**Selection of crystals of three elements by maximum zone-centre phonon frequency without LO shift**

Which of 8 crystals of three elements has a maximum zone-centre phonon frequency without LO shift of 469.6 cm⁻¹, within a tolerance of 30.0 cm⁻¹? To answer this, the maximum zone-centre phonon frequency without LO shift is computed for each candidate in turn with MACE-MPA-0 in MACE. For each candidate the mean nearest-neighbour distance is known from prior calculations, as set out below.

<table>
<tr><th>candidate</th><th>mean nearest-neighbour distance (Å)</th></tr>
<tr><td>YZr2Hf (P3m1)</td><td>3.18</td></tr>
<tr><td>LiInO2 (P6_3/mmc)</td><td>1.90</td></tr>
<tr><td>CeLuO3 (P3m1)</td><td>2.27</td></tr>
<tr><td>KAgO (half-Heusler)</td><td>2.66</td></tr>
<tr><td>Si3SnO8 (Pmmm)</td><td>1.81</td></tr>
<tr><td>Ge2SnPb (R3m)</td><td>2.68</td></tr>
<tr><td>ZnCuO2 (P-6m2)</td><td>2.01</td></tr>
<tr><td>Ti6SiGe2 (P-62m)</td><td>2.59</td></tr>
</table>

Earlier results for crystals of three elements show that those with a larger mean nearest-neighbour distance mostly have a lower maximum zone-centre phonon frequency without LO shift, and this tendency guides the choice of candidates.

The initial candidate, Si3SnO8, gives a value of 939.9 cm⁻¹. The value lies above the target. The next candidate is therefore Ti6SiGe2, with a larger mean nearest-neighbour distance of 2.59 Å, and its calculation yields 434.1 cm⁻¹. The value lies below the target. The next candidate is therefore CeLuO3, with a smaller mean nearest-neighbour distance of 2.27 Å, and its calculation yields 455.1 cm⁻¹. The value lies within the tolerance of the target, and the crystal sought has been identified after three runs.